The mean nearest-neighbour distance of GeSnSb4Te8 (single layer) is to be brought to 2.9931 Å, within 0.0010 Å, by adjusting the biaxial strain in its plane. Each setting is calculated with PBEsol using VASP. Calculations are available only at the following settings: 0, +1, +2 and +4 %.

At 0 %, the first run yields 2.9854 Å.

The next run uses +1 % and gives 2.9935 Å. This choice follows from the value so far being too low, since stretching a crystal usually moves its atoms apart.

This is within the tolerance, and the search ends after two runs.